For AlPO4 (P3_121), we look for the strain along [11-20] under uniaxial stress giving a minimum direct gap of 8.44 eV, accepting results within 0.01 eV. The calculations use PBE0@PBE in GPAW. The geometries used here were obtained from an earlier relaxation with PBEsol. Runs are possible at -1.5, 0, +1.5 and +3 % and at no other setting.

The first run, at 0 %, gives 8.47 eV.

The value is above the target. With only one point, the direction is not yet known, so the next run is at +1.5 %, giving 8.44 eV. With this value inside the tolerance, the workflow finishes.